# Selecting from single layers that contain sulfur by electron affinity

Which of 12 single layers that contain sulfur has an electron affinity of 4.381 eV, within 0.070 eV? The electron affinity is calculated with LDA in VASP, one candidate at a time. Before these calculations, the structures had been relaxed with r2SCAN+D3(BJ). Previous calculations provide the band gap for all candidates:

```
candidate   band gap (eV)
ZrSnS4              0.194
MoSeS               1.584
HfTiS4              0.343
ZrSn2S6             0.848
ZrHf3Se3S5          0.616
Pt2Sn3S10           1.601
Hf3TiS8             0.657
Zr3Se2S4            0.835
WSeS                1.702
Zr2Hf3S10           1.073
SnSeS               0.883
HfSn3S8             0.848
```

Previous results for single layers that contain sulfur suggest a link: a larger band gap mostly comes with a smaller electron affinity. The choice of candidates follows this. The search starts with Hf3TiS8, which gives 5.731 eV. The result is above the target. A crystal with a larger band gap is next, Pt2Sn3S10 at 1.601 eV, and it gives 4.934 eV. Too high. The search moves to a larger band gap and takes WSeS (1.702 eV). Its result is 3.935 eV. Given the rule of the search and the results of three runs, the wanted band gap should be between 1.601 eV and 1.702 eV. No candidate that has not yet been tried has a value in that span, so the search ends without a match. The best result was 3.935 eV, for WSeS.